The band gap of crystals that contain nitrogen: a screening study

The task is to find, among 10 crystals that contain nitrogen, a crystal with a band gap of 0.522 eV, within 0.100 eV. Candidates are calculated one at a time with LDA in VASP. The geometries used here had been relaxed with PBEsol.

Each candidate is listed below with its mean atomic mass, which is already known.

| candidate | mean atomic mass (u) |
|---|---|
| ScAlN2 (P3m1) | 24.99 |
| ScGaN2 (P3m1) | 35.67 |
| HfTiN (Cmmm) | 80.12 |
| TaNbN2 (Fdd2) | 75.47 |
| Ga2InN3 (P3m1) | 49.38 |
| Zr2TiN3 (P2/m) | 45.39 |
| WMoN2 (P-6m2) | 76.95 |
| Hf2Ti2CrN5 (Imm2) | 57.47 |
| NaNO3 (R-3c) | 17.00 |
| Al3InN4 (Cm) | 31.47 |

The choice of candidates follows a trend seen in earlier results for crystals that contain nitrogen, where a higher mean atomic mass mostly goes with a smaller band gap.

For HfTiN, the first candidate, the band gap comes out as 0.000 eV.

Since the value falls short of the target, a crystal with a lower mean atomic mass is chosen next. This is TaNbN2, at 75.47 u, which gives 0.000 eV.

The value lies below the target, so Hf2Ti2CrN5, whose mean atomic mass is lower at 57.47 u, is calculated next. It gives 0.000 eV.

The result is too low. The next candidate, Ga2InN3, has a lower mean atomic mass (49.38 u) and gives 0.476 eV.

This matches the target within the tolerance, so this crystal is the one sought.